### Finding the right biaxial strain in the (001) plane for a target minimum direct gap in YScAl2N4 (P2/m)

At which biaxial strain in the (001) plane does the minimum direct gap of YScAl2N4 (P2/m) come to 0.419 eV, within 0.007 eV? I tried to answer this with PBEsol calculations in GPAW 26.7.0. All structures were first relaxed with LDA, and the calculations start from those. The settings available to me were limited to -1.5, -1, -0.5 and 0 %.

My first run, at 0 %, gives 0.554 eV.

At the edge of the available range, the first setting gives a value above the target. The search is thus restricted to one side. Setting -0.5 % is tried next and yields 0.512 eV.

The linear estimate from the last two runs is about -1.61 %. The nearest setting I can use is -1.5 %, which gives 0.420 eV.

This falls within the tolerance, and I stopped there.